Which share of Ni replaced by Pt gives Ni4W (I4/m) a bulk modulus of 286.45 GPa, to within 2.00 GPa? PBEsol runs in the unnamed code settle this. The accessible settings are limited to 25, 50, 75 and 100 %.

Starting at 100 %, the result is 308.28 GPa.

With the first run at the edge of the range already too high, the remaining candidates all lie on one side. The next is 75 %, with 295.74 GPa.

A linear estimate from the last two runs gives about 56 %. The next run uses the nearest setting, 50 %, and gives 285.55 GPa.

This lies within the tolerance of the target, so no further run is needed. Total: three runs.

In order, the runs were as follows.

```
share replaced (%)  bulk modulus (GPa)
100                             308.28
75                              295.74
50                              285.55
```